## Finding the pressure that gives Ba2HfTiO6 (P4/mmm) a desired minimum direct gap

Calculations with PBEsol in Quantum ESPRESSO are used to determine the pressure at which Ba2HfTiO6 (P4/mmm) reaches a minimum direct gap of 2.490 eV, allowing a deviation of 0.006 eV. Calculations are available only at 0, 3, 6 and 12 GPa, so the answer can be given only in terms of these settings.

Starting at 6 GPa, the first run returns 2.534 eV. This value is above the target, and to find out which way to proceed a second run is made at 3 GPa, which gives 2.494 eV. The result is thus within the tolerance, which concludes the search after two runs.